Among 11 sheets that contain bismuth, a crystal with an ionisation energy of 5.35 eV, within 0.06 eV, was sought. Candidates were calculated one after another with PBE+D3(BJ) in GPAW 26.7.0. Earlier calculations had already given the band gap of every candidate. These values were as follows.

```
candidate                    form  band gap (eV)
Bi4TeSe5             single layer           0.93
Bi2Te2Se     parallel, Te over Bi           0.61
BiSbI6               single layer           2.31
BiSbTe3      parallel, Te over Te           0.64
BiSb3Te4Se2              2 layers           0.40
CdBiClO2             single layer           3.16
Bi4Te4SeS            single layer           0.94
YBiI6                single layer           3.08
BiI3                 single layer           2.56
Bi5SbTe8Se           single layer           0.82
Bi4Te2Se3S               2 layers           0.40
```

For sheets that contain bismuth, earlier results showed that the ionisation energy was mostly higher where the band gap was larger. The search made use of this.

The first candidate was CdBiClO2, with an ionisation energy of 6.91 eV. Since the value was above the target, the search moved to a smaller band gap with Bi5SbTe8Se, at 0.82 eV, which gave 5.20 eV. A straight line through the last two results put the target at a band gap of about 1.03 eV. Of the remaining candidates, Bi4Te4SeS (0.94 eV) came nearest and gave 5.38 eV. This crystal met the tolerance, and the search stopped after three runs.